The aim was to identify the thickness of a film with (11-20) faces at which ZrMoN2 (P-6m2) has a mean nearest-neighbour distance of 2.118 Å, within 0.003 Å. To this end, PBE calculations were carried out with VASP. The search is limited to the values 4.5, 6, 7.5 and 9 Å, at which calculations can be performed.

A value of 2.069 Å resulted from the initial run at 6 Å. A second run at 9 Å was made to determine the direction, since the first value was too low. It yielded 2.117 Å. This is within the tolerance, and the search was therefore ended.